Using PBE in VASP 6.6.1, we look for the pressure at which the longitudinal speed of sound of SiC (zinc blende) comes to 12.19 km/s, with a tolerance of 0.02 km/s. Our runs are limited to the settings 0, 2, 4 and 8 GPa.

The search starts at 0 GPa, where the result is 12.07 km/s.

I start at one end of the range, and the result falls short. This leaves settings on one side only. With 2 GPa, the value becomes 12.14 km/s.

Drawing a straight line through the last two results, we place the target at about 3.4 GPa. At 4 GPa, the nearest setting we can use, the result is 12.22 km/s.

The target of 12.19 km/s lies between the results for 2 GPa and 4 GPa, two neighbouring settings, but neither result falls within the tolerance. The closest is 4 GPa, with 12.22 km/s. A straight line between the two results reaches the target at about 3.2 GPa.